Finding the biaxial strain in the (0001) plane at which Sc2GaInN4 (R3m) reaches a target in-plane stress

Which biaxial strain in the (0001) plane gives Sc2GaInN4 (R3m) an in-plane stress of 5.926 GPa, to within 0.700 GPa? This is determined by calculations with PBE in VASP. No settings other than -3, -1.5, +1.5 and +3 % can be run.

The search begins at +3 %, which gives 7.414 GPa. More stretching needs more tensile stress. With the value too high, +1.5 % is the next setting, and it yields 3.905 GPa. The search ends without a match. Interpolating linearly between +1.5 % and +3 % puts 5.926 GPa near +2.4 %, but no available setting lies there. +3 % comes closest, at 7.414 GPa.